To find the shear strain between [001] and [110] that brings the band gap of Al4Sb3P (P-4m2) to 1.22 eV, within a tolerance of 0.01 eV, a sequence of G0W0@PBE calculations was run with VASP. The structures had been optimised beforehand with PBEsol, a different method from that of the present calculations. It should be kept in mind that the available settings are limited to 0, +1.5, +3 and +4.5 %.

Starting at +1.5 %, one obtains 1.35 eV.
The result exceeds the target, but one run alone does not reveal which way to move, so a further calculation at +4.5 % follows and gives 1.23 eV.
As this result falls within the tolerance around the target of 1.22 eV, the search stopped at this point.